One candidate at a time, r2SCAN+D3(BJ) calculations in GPAW are used to find which of 11 crystals of three elements reaches a band gap of 1.337 eV, to within 0.060 eV. Relaxation of the structures had been done with PBEsol in advance.

The mean atomic mass, already known, is listed for each candidate:

```
candidate,structure,mean atomic mass (u)
Al3AsP2,P3m1,36.30
BaLaSi4,P2/m,64.76
GaAlAs2,F-43m,61.64
Ga2SbAs,P3m1,84.03
In4As3P,Pmm2,89.38
Al4BiAs3,P3m1,67.71
Ga3As2P,Pmn2_1,65.00
AlBP2,P-4m2,24.93
Ga3InN4,Cm,47.50
AgInTe2,R3m,119.47
GaCuSn,I4mm,83.99
```

In earlier results for crystals of three elements, the band gap is mostly smaller where the mean atomic mass is higher. This was taken as a guide for the search among crystals of three elements.

1. Starting with In4As3P, a band gap of 0.323 eV is obtained.
2. Too low. Next is Ga3InN4, whose mean atomic mass is lower (47.50 u). Result: 1.477 eV.
3. A straight line through the last two results puts the target at a mean atomic mass of about 52.58 u. Of those left, GaAlAs2 comes nearest (61.64 u) and gives 1.304 eV.

This result meets the target of 1.337 eV, so the crystal sought has been found, after three runs.